Target: mean nearest-neighbour distance of GaP (zinc blende) equal to 2.3615 Å (tolerance 0.0008 Å). Varied: share of Ga replaced by Al. Method: PBEsol, VASP. Calculations are available only at 0, 25, 50, 75 and 100 %.

A first calculation at 0 % gives 2.3537 Å. The search started at an end of the setting range. That run gave a value below the target, so the remaining candidates all lie on one side of it. 25 % is next and gives 2.3576 Å. From the last two points, a straight line predicts the target at about 50 %. Running at 50 %, the nearest available value, gives 2.3614 Å. This value meets the target within the tolerance, and the search is finished after three runs.